## The shear modulus of crystals of space group R3 and the search for a specified value

Calculations with SevenNet-l3i5, performed in SevenNet for one candidate at a time, are used to find which of 14 crystals of space group R3 has a shear modulus of 35.31 GPa to within 2.00 GPa. The table below lists the formation energy of the candidates, taken from earlier calculations.

| candidate | formation energy (eV/atom) |
|---|---|
| Li2NbPO6 | −2.1928 |
| CaSc2ZrO6 | −3.3746 |
| HfZn2GeO6 | −2.0654 |
| TiAl9Ni2Pt3 | −0.7337 |
| LuAlGa2O6 | −2.5298 |
| Sc3AlO6 | −3.3520 |
| Ir8Si7Ge | −0.5462 |
| LuAlIn2O6 | −2.3956 |
| HfZn2SiO6 | −2.3121 |
| Li2PbTeO6 | −1.3196 |
| NaAgBi2O6 | −0.8800 |
| Cd2GeSnO6 | −1.3604 |
| HfZn2SnO6 | −2.0809 |
| Ru4SiGe3 | −0.3752 |

Earlier results for crystals of space group R3 show that those with a higher formation energy mostly have a lower shear modulus. This guides the choice of candidates. The search begins with LuAlIn2O6, which gives 70.37 GPa. Since the result is too high, the search moves to a higher formation energy. The candidate TiAl9Ni2Pt3, whose formation energy is −0.7337 eV/atom, gives 37.57 GPa. Drawing a straight line through the two most recent results, one expects the target at a formation energy of roughly −0.6192 eV/atom. Among those left, Ir8Si7Ge (−0.5462 eV/atom) is nearest, and its result is 35.15 GPa. The search among the crystals is therefore complete, with this crystal meeting the target of 35.31 GPa.